The goal is a strain normal to the plane of 1.105 % for WMo3Se5S3 (P3m1), within 0.100 %, by adjusting the biaxial strain in the (0001) plane. The runs below were done with PBE+D3(BJ) in VASP. The set of settings is fixed at -3, -1.5, +1.5 and +3 %, and runs outside that set are not possible.

Starting at +3 %, the calculation gives −1.089 %. Here it helps to recall that a crystal that is stretched in a plane usually gets thinner across it. The value is currently too low, so the next run uses −1.5 % and gives 0.560 %. A straight line through the last two runs reaches the target at about −3.0 %. The nearest available setting is −3 %, which gives 1.160 %. That counts as a match for the target, and the search is finished after three runs.